Calculations with PBEsol in Quantum ESPRESSO are used to determine the strain along [001] under uniaxial stress at which the minimum direct gap of ScInN2 (P-4m2) comes to 1.864 eV, within a tolerance of 0.005 eV. Runs can be made at -1.2, 0, +1.2 and +2.4 %, but not at values in between or beyond these.

Starting at 0 %, we obtain 1.930 eV.

Because the value exceeds the target and one point alone does not reveal the trend, we add a run at +1.2 %, which yields 1.898 eV.

A linear estimate from the last two runs places the target at roughly +2.5 %, so the next run is at the nearest available setting, +2.4 %. It gives 1.862 eV.

That is within the tolerance around the target of 1.864 eV, which brings the search to an end.

To close this part, the table below summarizes every run in the sequence in which it was carried out.

| strain (%) | minimum direct gap (eV) |
|---|---|
| 0 | 1.930 |
| 1.2 | 1.898 |
| 2.4 | 1.862 |